Which of 10 crystals of three elements has a band gap of 3.83 eV, within 0.20 eV, was determined by calculating the band gap of the candidates one by one with HSE06 in VASP. The crystal structures had been relaxed beforehand with PBEsol.

The candidates are listed below together with their known mean atomic mass.

| candidate | mean atomic mass (u) |
|---|---|
| Sn4PbS5 (I4/mmm) | 84.23 |
| Ga2SbAs (P3m1) | 84.03 |
| SmSbTe (P4/nmm) | 133.24 |
| Pb3SeS2 (P2/m) | 127.45 |
| Zr3SiO8 (P-4m2) | 35.81 |
| LiGaO2 (Pna2_1) | 27.17 |
| LiNbO3 (R-3c) | 29.57 |
| Zn2TeSe (R3m) | 84.33 |
| HfTiO4 (Cmmm) | 48.39 |
| HfAlPd2 (P4/mmm) | 104.58 |

Earlier results for crystals of three elements show that those with a higher mean atomic mass mostly have a smaller band gap. This trend was used to guide the choice of candidates.

1. The search was started with Sn4PbS5, giving 0.17 eV.
2. The result lay below the target. Accordingly, a candidate with a lower mean atomic mass was selected, namely LiGaO2 (27.17 u), which gave 5.04 eV.
3. Fitting a straight line to the last two results pointed to a mean atomic mass of about 41.35 u. Next was Zr3SiO8, with 35.81 u, the nearest available. Result: 3.22 eV.
4. A straight line through the last two results put the target at a mean atomic mass of about 32.91 u. Of the candidates left, LiNbO3 came nearest, at 29.57 u, and gave 3.79 eV.

Since this result lies within the tolerance, the search was concluded with this crystal.